The volume per atom of Ca2AuN (Heusler) was to be brought to 17.739 Å³, within 0.100 Å³, by choice of the pressure. The runs used PBEsol in GPAW 26.7.0. The set of settings was fixed in advance at 0, 2.5, 5, 7.5 and 10 GPa, so runs could be made at these values only.

The run at 0 GPa came first and gave 18.526 Å³. Because pressure lowers the volume per atom and the value so far was too high, the setting 5 GPa was tried next. It gave 17.415 Å³. From the last two runs, a linear estimate pointed to about 3.5 GPa. At 2.5 GPa, the nearest setting available, the result was 17.928 Å³. Neither 2.5 GPa nor 5 GPa, adjacent among the available settings, gave a result within the tolerance, although 17.739 Å³ lay between their results. Interpolating linearly between the two suggested about 3.4 GPa. The better result came from 2.5 GPa, with 17.928 Å³.